**Tuning the Debye temperature of SiGe (zinc blende) by pressure**

At which pressure does SiGe (zinc blende) reach a Debye temperature of 457.0 K, within 0.4 K? We answer this with PBEsol calculations in VASP 6.6.1. Runs can only be done at 0, 1.5, 3, 4.5 and 6 GPa.

A first run at 4.5 GPa returns 461.1 K. Too high so far. To find the right direction, a second run at 6 GPa is made, giving 462.5 K. Next, a linear estimate: about 0.1 GPa. The nearest available setting is 0 GPa, and it gives 454.3 K. A straight line through the last two runs reaches the target at about 2.0 GPa. The nearest available setting is 1.5 GPa, which gives 456.8 K. This lies within the tolerance of the target, so the search ends after four runs.